Using HSE06@PBE in GPAW 26.7.0, the strain along [001] under uniaxial stress was adjusted from run to run to bring the minimum direct gap of Al3InN4 (Cm) to 3.525 eV, within 0.005 eV. The crystal structures had been relaxed beforehand with PBEsol, not with the method used for these calculations. The available settings are limited to -1, -0.5, 0, +0.5 and +1 %.

The first run, at 0 %, gives 3.483 eV. This is too low, and a single run does not show which direction to take, so a second run is made at +1 %. It gives 3.434 eV.

Drawing a straight line through the last two results puts the target near −0.86 %. At −1 %, the nearest setting available, the value is 3.527 eV. The result falls within the tolerance, which completes the search.